For SrBi2O6 (P-31m), the pressure is varied until the band gap is 4.099 eV within 0.010 eV. All runs use DD-RSH-CAM in VASP. All calculations used structures relaxed earlier with HSE06. Calculations can be run at 0, 2.5, 5 and 7.5 GPa only.

The first run, at 5 GPa, gives 4.181 eV. Too high, with no direction known from one run. A second run at 0 GPa yields 4.005 eV.

A straight line through the last two runs reaches the target at about 2.7 GPa. The nearest available setting, 2.5 GPa, gives 4.100 eV. This is within the tolerance. The search is complete after three runs.

Each run described above appears in the following table, in chronological order.

| pressure (GPa) | band gap (eV) |
|---|---|
| 5 | 4.181 |
| 0 | 4.005 |
| 2.5 | 4.100 |